# Selecting from crystals of three elements by minimum direct gap

Goal: among 11 crystals of three elements, a crystal with a minimum direct gap of 1.504 eV (within 0.100 eV). Each candidate was run singly with LDA in Quantum ESPRESSO. Before these runs, the structures had been relaxed using PBE+D3(BJ).

The mean atomic mass of each candidate was already known:

```
candidate         mean atomic mass (u)
InAlN2 (P3m1)                       42
Mo2Se3S (P3m1)                      77
ZrPCl (P3m1)                        53
W2TeSe3 (Pmc2_1)                   122
HfCdCl6 (R3)                        63
HfTiI8 (P2)                        124
AlBN2 (R3)                          16
SrHBr (P4/nmm)                      56
Al3B5N8 (Pm)                        15
Hf2Se3S (P-3m1)                    104
CdH2O2 (P-3m1)                      29
```

For crystals of three elements, earlier results showed mean atomic mass and minimum direct gap moving in opposite directions: where the mean atomic mass was higher, the minimum direct gap was mostly smaller. The candidates were chosen accordingly.

A first calculation on HfCdCl6 gave a minimum direct gap of 3.518 eV. To bring the value down toward the target, a higher mean atomic mass was tried: HfTiI8, at 124 u, which gave 1.033 eV. A linear estimate gave a mean atomic mass of about 112 u for the target. Among the remaining crystals, Hf2Se3S (104 u) came nearest. It gave 1.144 eV. To bring the value up toward the target, a lower mean atomic mass was tried: Mo2Se3S, at 77 u, which gave 1.210 eV. Stopped the search after four runs. The results and the search rule placed the mean atomic mass of the wanted crystal between 63 u and 77 u. No remaining candidate had a mean atomic mass in that range. The closest was Mo2Se3S, with 1.210 eV.